## Target band gap for Mg6ZnS7 (R-3m): scan of biaxial strain in the (0001) plane

The band gap of Mg6ZnS7 (R-3m) is to reach 1.888 eV within 0.004 eV. The biaxial strain in the (0001) plane needed is found by calculations with PBE in SIESTA 5.4.2. Calculations can be run at -2.25, -1.5, -0.75 and 0 % and at no other settings.

First run at 0 % gives 1.939 eV.

−1.5 % is tried next, as the first run, made at the outermost setting, came out too high and left settings on one side only. Result: 1.891 eV.

The search is complete after two runs, as this result lies within tolerance.